Among 12 crystals that contain nitrogen, one is sought whose band gap equals 0.751 eV within 0.070 eV. Each candidate is calculated in turn with vdW-DF-cx in SIESTA 5.4.2. The atomic positions and cell shapes were optimized in advance with another method, PBE. Before the search, the mean atomic mass of all candidates is known. The values are given below.

| candidate | mean atomic mass (u) |
|---|---|
| MoN (NiAs type) | 55.0 |
| Hf2CN (P4/nmm) | 95.7 |
| Sc2Ga2InN5 (Cm) | 41.4 |
| Zr3Ge3N8 (R-3m) | 43.1 |
| Hf5CN4 (I4/m) | 96.0 |
| Y2ZrS2N2 (P-6m2) | 51.6 |
| La2ZrS2N2 (P-6m2) | 65.9 |
| AlGa5N6 (P31m) | 38.3 |
| HfSiN (Cmmm) | 73.5 |
| Y2Al2BN5 (R3m) | 31.3 |
| HfNbCN (R3m) | 74.4 |
| ZrSi2N4 (Cc) | 29.1 |

Among crystals that contain nitrogen, a higher mean atomic mass has mostly gone with a smaller band gap in earlier results, and the search makes use of this.

The search begins with ZrSi2N4, and the calculation gives 1.699 eV. Because the last result is too high, the search moves to a crystal with a higher mean atomic mass, namely MoN (55.0 u). The result is 0.000 eV. A straight line fitted to the previous two results reaches the target at a mean atomic mass of about 43.6 u. Of those not yet calculated, Zr3Ge3N8 (43.1 u) comes nearest and yields 1.099 eV. From the last two results, a linear estimate puts the target at a mean atomic mass of about 46.9 u. The best match among the remaining candidates is Y2ZrS2N2, with 51.6 u. It gives 0.772 eV. This is close enough to the target of 0.751 eV, and the search among the crystals ends here.